For SiH5CBrN2Cl2 (Pmm2), the pressure giving a change in volume per atom of -6.096 % (within 0.300 %) is determined by a series of rev-vdW-DF2 runs in VASP 6.6.1. Calculations are available for 0.5, 1, 1.5 and 2 GPa only.

Starting at 1 GPa, a value of -4.378 % is obtained. As the result is too high and its dependence on the setting is not yet known, 1.5 GPa is tried as a second point. It yields -6.131 %. The target of -6.096 % is met within the tolerance, and the search is stopped. For exactly -6.096 %, interpolation between the runs suggests a setting of about 1.490 GPa.